On the biaxial strain in the (0001) plane at which RuMo (WC type) attains a set Fermi velocity

The search concerns RuMo (WC type): which biaxial strain in the (0001) plane gives a Fermi velocity of 4.890 ×10⁵ m/s, within 0.040 ×10⁵ m/s? It is carried out with TPSS in Quantum ESPRESSO. Relaxation of the structures was done earlier, with PBEsol, a different method. Only the settings -0.8, 0, +0.8 and +1.6 % can be used for runs.

The first run is made at 0 %. Result: 5.152 ×10⁵ m/s.

Too high. Since one run does not show which way to go, -0.8 % is tried next and gives 5.387 ×10⁵ m/s.

A straight line through the last two runs reaches the target at about +0.89 %. The nearest available setting, +0.8 %, gives 4.913 ×10⁵ m/s.

The target of 4.890 ×10⁵ m/s is met within the tolerance. The search is complete after three runs.